Matching a wanted effective electron mass across crystals that contain sulfur

Calculations with r2SCAN in the unnamed plane-wave code, one candidate at a time, look for an effective electron mass of 0.31 mₑ within 0.01 mₑ among 11 crystals that contain sulfur. Each candidate's band gap is already known from earlier calculations:

| candidate | band gap (eV) |
|---|---|
| Ag3PS4 (I-42m) | 1.404 |
| MgS (P6_3mc) | 4.141 |
| HfSnS4 (Imma) | 0.728 |
| ZnBe3Te2S2 (R3m) | 2.071 |
| GaIn3Te2S4 (Cm) | 2.048 |
| MgZn4HgSe2S4 (Cm) | 1.536 |
| Zn3Ga3Sb2AsS3 (Cm) | 0.646 |
| MgZnGaAgS4 (I-4) | 2.414 |
| Cd4Te2SeS (P3m1) | 0.579 |
| RbInS2 (I4/mcm) | 2.720 |
| Zn3Hg3Se2S4 (P3m1) | 0.634 |

Previous results for crystals that contain sulfur mostly pair a larger band gap with a larger effective electron mass, and candidates are chosen accordingly. Candidate 1 is Zn3Ga3Sb2AsS3, with an effective electron mass of 0.15 mₑ. Below the target, so a larger band gap is tried next. RbInS2, at 2.720 eV, gives 0.31 mₑ. Close enough to 0.31 mₑ, so this is the crystal sought.